Target: minimum direct gap of 1.02 eV, tolerance 0.04 eV. Candidates: 9 crystals that contain cadmium. Method: PBEsol+D3(BJ). Program: GPAW. Calculations are made one candidate at a time. Earlier calculations give the following values of formation energy for the candidates.

| candidate | structure | formation energy (eV/atom) |
|---|---|---|
| ZnCdHgTe3 | P3m1 | -0.206 |
| CdHgS2 | R3m | -0.468 |
| MgCd3TeSe3 | P3m1 | -0.549 |
| BeCd3TeSe3 | P3m1 | -0.427 |
| BeCdSeS | P3m1 | -0.600 |
| AlCdAsSe | R3m | -0.419 |
| CdPbS2 | R-3m | -0.641 |
| KCdF3 | cubic perovskite | -2.408 |
| CdSnO2 | I4mm | -1.241 |

Earlier results for crystals that contain cadmium show that those with a higher formation energy mostly have a smaller minimum direct gap. This guides the choice of candidates.

For BeCd3TeSe3, the first crystal calculated, the minimum direct gap comes out as 0.86 eV.

To raise the result, CdHgS2 is chosen, whose formation energy is lower (-0.468 eV/atom). Its value is 0.19 eV.

For CdHgS2, the deviation from the target increased, against the expected tendency. This shows that formation energy is not the only factor. The search proceeds. To raise the result, CdPbS2 is chosen, whose formation energy is lower (-0.641 eV/atom). Its value is 1.04 eV.

This crystal meets the criterion, which concludes the search.